Matching a target band gap within a set of crystals that contain aluminium

Among 8 crystals that contain aluminium, one with a band gap of 0.77 eV, within 0.10 eV, is to be found. Candidates are calculated one at a time with PBEsol in VASP 6.6.1. The crystal structures had been relaxed with a different method, PBE, before these calculations. Listed below is the mean atomic mass of each candidate, known beforehand.

| candidate | mean atomic mass (u) |
|---|---|
| Y2ScAlN4 (P-42m) | 38.2 |
| MnZnAl9Mo (P-6m2) | 38.3 |
| Al2O3 (C2/m) | 20.4 |
| Al5CuIr (P-6m2) | 55.8 |
| YAl3N4 (C2/m) | 28.2 |
| Al2CS (R3m) | 24.5 |
| Al2SiSnO7 (Cm) | 28.4 |
| Al2GaN3 (P3m1) | 27.6 |

Among crystals that contain aluminium, a higher mean atomic mass has mostly gone with a smaller band gap in earlier results. The choice is guided by this.

The search starts with MnZnAl9Mo, for which a band gap of 0.00 eV is obtained. Below target, so the next candidate has a lower mean atomic mass: Al2SiSnO7 at 28.4 u, giving 2.78 eV. Linear estimate: a mean atomic mass of about 35.6 u. Nearest remaining candidate: Y2ScAlN4, at 38.2 u. Result: 0.83 eV. This crystal is the one sought, and the search ends.